The aim is the biaxial strain in the (001) plane that brings the mean nearest-neighbour distance of BaHf2SnO6 (Pmm2) to 2.1966 Å within 0.0010 Å. The calculations use MACE-MPA-0 in MACE 0.3.16. Calculations are available only at -0.8, 0, +0.8 and +1.6 %.

We begin at +0.8 %, which gives 2.1878 Å. The value so far is too low. Since stretching a crystal usually moves its atoms apart, the next run used +1.6 %, which gave 2.1960 Å. The result meets the target of 2.1966 Å within the tolerance, ending the search after two runs.